Picking one of the crystals that contain germanium by its minimum direct gap

Among 8 crystals that contain germanium, one with a minimum direct gap of 1.5 eV is wanted. Results within 0.1 eV count as a match. The minimum direct gap comes from TPSS calculations in VASP 6.6.1, done for one candidate after another. A relaxation with r2SCAN was done first. The calculations here use the resulting structures.

The table below shows the known mean atomic mass of each candidate.

```
candidate    structure  mean atomic mass (u)
Sc2GeTe2Se2      I-4m2                    82
GeO2              Pccn                    35
Ge3SnO8           C2/m                    39
GePb2O6           C222                    65
GeSn2Te2Se        P3m1                   107
GeO2              Pbca                    35
Zr2TiGeO8           Cm                    36
ZnCdGe2P4          I-4                    56
```

The choice of candidate follows earlier results. For crystals that contain germanium, the minimum direct gap mostly falls as the mean atomic mass rises. The first candidate is Zr2TiGeO8. Its minimum direct gap comes out as 3.7 eV. Since the value is too high, the search moves to a higher mean atomic mass. The next candidate is GePb2O6, with 65 u. It gives 1.0 eV. I drew a straight line through the last two results. It meets the target at a mean atomic mass of roughly 60 u. ZnCdGe2P4 is nearest to this, with 56 u, and gives 1.2 eV. A straight line through the last two results puts the target at a mean atomic mass of about 42 u. Of the remaining candidates, Ge3SnO8 comes nearest, with 39 u. It gives 1.5 eV. This crystal meets the target. No further candidates need to be checked.